**Locating a crystal with a given band gap among crystals of space group Amm2 that contain oxygen**

Using PBE in the unnamed plane-wave code, we calculate the band gap of 12 crystals of space group Amm2 that contain oxygen one at a time until one comes to 3.369 eV, within 0.100 eV. For reference, the table below lists the formation energy of every candidate, taken from earlier calculations.

```
candidate    formation energy (eV/atom)
CaTi2PbSeO5                       -2.41
Hf3SnO8                           -2.92
CaHf2SnO6                         -2.84
MgZn2CdO4                         -1.57
Sc3BiSe2O4                        -2.35
ZrSiGe2O8                         -2.14
KYZr2O6                           -3.12
NbSb2AsO10                        -1.42
ZnPt3S5O                          -0.37
BaTiO3                            -3.10
Ta2NbPO10                         -2.48
NaYZr2O6                          -3.08
```

For crystals of space group Amm2 that contain oxygen, previous results suggest that the band gap is mostly smaller where the formation energy is higher. The choice is guided by this.

For the first candidate, ZnPt3S5O, the calculation gives 0.000 eV. Too low. The next candidate, Ta2NbPO10, has a lower formation energy (-2.48 eV/atom) and gives 3.238 eV. That is too low, so next we take a crystal with a lower formation energy: Hf3SnO8, whose formation energy is -2.92 eV/atom. It gives 2.828 eV. The result for Hf3SnO8 moved away from the target, against the rule of thumb, so the formation energy is evidently not all that counts. We continue the search. To bring the value up, we pick KYZr2O6, whose formation energy of -3.12 eV/atom is lower. This yields 3.715 eV. A straight line through the last two results puts the target at a formation energy of about -3.04 eV/atom. Of the candidates left, NaYZr2O6 comes nearest (-3.08 eV/atom), and it gives 3.442 eV. The search is therefore over: this crystal meets the requirement.